This search covers 12 crystals of four elements. The target is a minimum direct gap of 3.305 eV, within 0.100 eV, calculated with r2SCAN+D3(BJ) in the unnamed code for one candidate at a time. The structures used were those relaxed previously with PBEsol, a separate method. The mean atomic mass is already known for each candidate and is listed below.

```
candidate	mean atomic mass (u)
LuV4AgO12 (P-1)	37.70
YScAl2O6 (P2_1/c)	28.38
Sr2ZrTiO6 (I4/m)	41.03
ScAl2InO6 (P2_1/c)	30.97
MgZnCdO3 (Cm)	41.68
Al4Ga4As5P3 (Pm)	53.40
Al3InSb2As2 (C2)	73.64
Ga2In3As2P3 (R3m)	72.67
LiCuBrCl (P3m1)	46.46
Sc3Al2InN6 (Cm)	32.31
Al4Ga4Sb3As5 (Pm)	70.42
Cd7HgTe2Se6 (Amm2)	107.28
```

For crystals of four elements, previous results indicate that the minimum direct gap is mostly smaller where the mean atomic mass is higher. Candidates are chosen accordingly.

The first candidate is Ga2In3As2P3, whose minimum direct gap comes out as 0.531 eV.

As the value is below the target, YScAl2O6 is tried next, having a lower mean atomic mass (28.38 u). It yields 4.018 eV.

By a linear estimate from the last two results, the target corresponds to a mean atomic mass of about 37.44 u. The nearest remaining candidate is LuV4AgO12, at 37.70 u. It gives 1.623 eV.

A straight line through the last two results puts the target at a mean atomic mass of about 31.15 u. Of the candidates left, ScAl2InO6 comes nearest (30.97 u), and it gives 3.291 eV.

This crystal is the one sought, and the search ends here.